For W3MoTe6S2 (Pm), the pressure was sought at which the mean nearest-neighbour distance equals 2.568 Å, within 0.001 Å. The answer was obtained from PBE+D3(BJ) calculations in VASP. The settings at which runs are possible are limited to 0, 1, 2 and 4 GPa.

The first run, at 2 GPa, gave 2.577 Å.

The run so far gave a value that is too high, and pressure usually brings the atoms closer together. This points towards 4 GPa, which was run next and gave 2.568 Å. With this result the target of 2.568 Å is reached within the tolerance, and the search was ended after two runs.